Among 12 crystals of space group Cc I want to find one with a minimum direct gap of 2.49 eV, within 0.10 eV. The minimum direct gap is computed with LDA in SIESTA for one candidate after another. The following table gives the mean atomic mass of the candidates, which is known beforehand.

```
candidate	mean atomic mass (u)
GaAgSeS	72
PNO	20
AlIn2N3	50
AsNO	35
MgZn3O4	36
AlGa2N3	35
TiSiN2O	24
MgZn2S3	42
AlAgSeS	61
ScAgSeS	66
AlB2N3	15
InAgSeS	83
```

I rely on a pattern seen earlier for crystals of space group Cc: those with a higher mean atomic mass mostly show a smaller minimum direct gap.

Starting with ScAgSeS, I get 1.91 eV. The value falls short, so I look for a lower mean atomic mass and pick AlAgSeS, at 61 u. Its result is 1.61 eV. The result for AlAgSeS moved away from the target, against the rule of thumb, so the mean atomic mass is not all that matters. I carry on with the search. Since the value lies below the target, I choose a crystal with a lower mean atomic mass. This is AlIn2N3 (50 u), which gives 0.97 eV. This goes against the rule of thumb: AlIn2N3 takes me further from the target. So the mean atomic mass is not the whole story, and I keep going. Since the value lies below the target, I choose a crystal with a lower mean atomic mass. This is TiSiN2O (24 u), which gives 2.52 eV. This is close enough to the target of 2.49 eV, so I stop here with this crystal after four runs.